The thickness of a film with (001) faces at which the minimum direct gap of MgH2 (rutile) attains 3.90 eV, within 0.01 eV, was located by means of rev-vdW-DF2 calculations in VASP. Structural relaxation had been performed separately, using PBE, before the properties were calculated. Runs are available at 6, 9, 12 and 15 Å and at no other settings.

An initial calculation at 6 Å returned 4.01 eV. An extreme setting was used for the first run, and its value exceeded the target. The remaining candidates therefore all lay to one side of it. Moving to 12 Å gave 3.92 eV.

As the shift was in the right sense but too small, the search continued to 15 Å, where the value was 3.90 eV. The result is within the tolerance, and no further runs were needed. In total the search took three runs.

The following table gathers every run mentioned in this section, arranged in the order in which each was made.

```
thickness (Å)	minimum direct gap (eV)
6	4.01
12	3.92
15	3.90
```